Among 13 crystals of space group R32, we look for one whose formation energy lies within 0.1000 eV/atom of -1.6972 eV/atom. The calculations use VASP 6.6.1 at the PBEsol level, one candidate at a time.

For reference, the table below lists the volume per atom of every candidate, taken from earlier calculations.

```
candidate   volume per atom (Å³)
CsLiNb2S6                   21.2
MgHfAl2O6                    9.3
Pb5Bi                       30.0
V3S2                        13.8
Mg6AsP2Br3                  24.7
Ta2MoN3                     10.4
LaSc2InO6                   12.7
MgHfO3                      11.3
HfAl2PbO6                   10.4
LuAlO3                      10.8
Mg5In                       22.3
CaZrGa2O6                   10.7
LuYAl2O6                     9.9
```

In earlier results for crystals of space group R32, crystals whose volume per atom is larger mostly have a formation energy that is higher as well. This trend steers the search. The search starts with MgHfO3. Its formation energy comes out at -3.2741 eV/atom. The result lies below the target. We therefore move to a larger volume per atom and try Mg5In (22.3 Å³), which gives -0.0521 eV/atom. A linear estimate from the last two results suggests a volume per atom of roughly 16.7 Å³. The nearest remaining candidate is V3S2, at 13.8 Å³, which yields -0.5960 eV/atom. The result lies above the target. We therefore move to a smaller volume per atom and try LaSc2InO6 (12.7 Å³), which gives -3.0420 eV/atom. After four runs, the workflow stops without finding a suitable crystal. The rule that guided the search, taken together with the values obtained, places the required volume per atom between 12.7 Å³ and 13.8 Å³. No untried candidate lies within that interval. The nearest value came from V3S2, with -0.5960 eV/atom.